We seek, among 9 crystals of space group R-3m, one whose volume per atom is 24.687 Å³ within 1.000 Å³, calculating the volume per atom of one candidate at a time with r2SCAN in the unnamed code. Already available for all candidates is the mean atomic mass:

```
candidate	mean atomic mass (u)
SnPb6Te7	161.08
NbV4N5	36.67
Y4CdAgHg2	122.14
YGaN2	46.66
Y3InN4	54.70
HfZn3Al3	65.08
BaHfH6	40.23
NiO	37.35
K4CdAs2	59.81
```

Trend for crystals of space group R-3m from earlier results: higher mean atomic mass, mostly larger volume per atom. The candidates are chosen accordingly. For Y3InN4, the first candidate, the volume per atom is 14.118 Å³. The result falls short of the target. Next: Y4CdAgHg2, whose mean atomic mass is higher (122.14 u). Result: 25.113 Å³. This meets the target of 24.687 Å³, so the search ends with this crystal.